**Setting the density of Co2Ni2Si3Ge (Pm) through the biaxial strain in the (001) plane**

At which biaxial strain in the (001) plane does the density of Co2Ni2Si3Ge (Pm) reach 6.290 g/cm³, within 0.005 g/cm³? vdW-DF calculations in SIESTA answer this. Calculations are available only at the following settings: -1.5, -1, -0.5 and 0 %.

A first run is made at -0.5 %. It gives 6.250 g/cm³.
The value so far is too low. Since stretching a crystal usually lowers its density, the next run uses -1 %, which gives 6.287 g/cm³.
The value falls inside the tolerance around the target, 6.290 g/cm³, and the search ends.